Which of 11 crystals that contain aluminium had a volume per atom of 16.53 Å³, within 0.50 Å³? We calculated one candidate after another with PBE in VASP. Below is the mean atomic mass of each candidate, which was known before the search.

```json
[
  {"candidate": "TaAl5", "structure": "P4/mmm", "mean atomic mass (u)": 53},
  {"candidate": "AlH3", "structure": "Cu3Au type", "mean atomic mass (u)": 8},
  {"candidate": "Al2BP3", "structure": "P4/mmm", "mean atomic mass (u)": 26},
  {"candidate": "Al2GaP3", "structure": "P6_3mc", "mean atomic mass (u)": 36},
  {"candidate": "Al3WB2", "structure": "P6/mmm", "mean atomic mass (u)": 48},
  {"candidate": "YAl2N3", "structure": "I4/mmm", "mean atomic mass (u)": 31},
  {"candidate": "YAl3N4", "structure": "Pm-3m", "mean atomic mass (u)": 28},
  {"candidate": "Al2PO", "structure": "P-6m2", "mean atomic mass (u)": 25},
  {"candidate": "TaAl5", "structure": "P6/mmm", "mean atomic mass (u)": 53},
  {"candidate": "AlO", "structure": "P4_2/mmc", "mean atomic mass (u)": 21},
  {"candidate": "AlGa2As3", "structure": "P6/mmm", "mean atomic mass (u)": 65}
]
```

Earlier results for crystals that contain aluminium showed that those with a higher mean atomic mass mostly had a larger volume per atom, and this guided the choice. The search began with AlH3, at 5.96 Å³. Since the result was too low, we chose YAl2N3, with a higher mean atomic mass of 31 u. It gave 16.66 Å³. This crystal was the one sought, which ended the search.